**The shear modulus of crystals that contain palladium and a search for a target value**

There are 8 crystals that contain palladium to choose from, and the one wanted has a shear modulus of 21.8 GPa, to within 2.0 GPa. Its shear modulus is found by calculations with PET-OMat-S in UPET 0.3.1, done for one candidate after another.

Earlier calculations give the volume per atom for every candidate, as shown in the following table.

```
candidate           volume per atom (Å³)
MnNiPd2O4 (C2/m)                   11.55
PdS (P4_2/mmc)                     19.32
CaZn2Pd3 (P6/mmm)                  18.24
Cu2PdRh3 (P-62m)                   13.73
Mn2Ni4PdPt (Pmm2)                  12.59
Sr2Au3PdGe4 (Ibam)                 21.71
NiPdSi2 (Pmm2)                     13.02
CrPdPt3 (Cm)                       14.99
```

Among crystals that contain palladium, the shear modulus has mostly been found to decrease as the volume per atom becomes larger in earlier results, so this helped decide which candidate to try next. MnNiPd2O4 is calculated first, with a result of 70.3 GPa. The value is too high. The next choice is therefore PdS, which has a larger volume per atom of 19.32 Å³, and its result is 20.6 GPa. This is within the tolerance of the target, so this crystal is the one that was looked for.